The question is at which thickness of a film with (001) faces the band gap of AgCl (rock salt) reaches 1.274 eV, within 0.020 eV, and PBEsol calculations in Quantum ESPRESSO 7.5 are used to find it. The choice is restricted to 5.4, 10.9, 16.3 and 21.8 Å, since those are the only settings at which runs can be made.

At 10.9 Å, the first result is 0.950 eV. That is lower than wanted. To find out in which direction to move, a second run was done at 16.3 Å, with the result 0.843 eV.

Reversing direction after a step the wrong way, the run at 5.4 Å gives 1.267 eV. That meets the target within the tolerance, so we can stop here.